At which strain along [010] under uniaxial stress does the transverse strain of Al3As2P (Imm2) come to 0.269 %, within 0.050 %? This question is addressed by PBEsol calculations performed with Quantum ESPRESSO 7.5. No settings other than -2, -1, +1 and +2 % were included in the calculations.

An initial run at +2 % yields -0.527 %. The present value is too low. Because a crystal that is stretched in one direction usually shrinks across it, the appropriate next setting is -1 %, and this yields 0.258 %. The target is reproduced within the tolerance, and the search terminates at this point.